Finding a suitable effective electron mass among crystals that contain calcium

Using PBE in VASP 6.6.1, we calculate the effective electron mass of 12 crystals that contain calcium one at a time until one reaches 0.223 mₑ, within 0.020 mₑ.

For each candidate, the table below lists the band gap obtained in earlier calculations.

| candidate | structure | band gap (eV) |
|---|---|---|
| CaSnS2 | R-3m | 1.3 |
| BaSrCa2N2Cl2 | R3m | 1.5 |
| CaLi2I4 | P-42m | 4.1 |
| CaMg2As2 | P-3m1 | 1.3 |
| CaLaScO4 | I4mm | 3.5 |
| CaCN2 | R-3m | 3.6 |
| Ca4Bi2O | I4/mmm | 0.8 |
| KCaCO3F | P-6m2 | 4.3 |
| CaLa4HgSe8 | I-4 | 0.4 |
| K5Ca2P3 | I4/mmm | 0.5 |
| Sr2CaTi2O7 | I4mm | 1.8 |
| Ca3ZnF8 | Cmmm | 5.1 |

The choice of candidates is guided by earlier results for crystals that contain calcium, in which a larger band gap usually came with a larger effective electron mass.

For Ca3ZnF8, the first candidate, the calculated effective electron mass is 0.669 mₑ. This is too high, so a crystal with a smaller band gap is chosen next: Sr2CaTi2O7, with a band gap of 1.8 eV. It gives 0.612 mₑ. As the value is too high, the next candidate should have a smaller band gap. For CaLa4HgSe8, with 0.4 eV, the calculation gives 0.160 mₑ. From a linear estimate based on the last two results, the target should lie at a band gap near 0.6 eV. The nearest remaining candidate, K5Ca2P3 at 0.5 eV, gives 0.200 mₑ. Since the value is too low, we move to a crystal with a larger band gap, namely Ca4Bi2O at 0.8 eV. Its result is 0.216 mₑ. This crystal is therefore the one being looked for, and the search stops.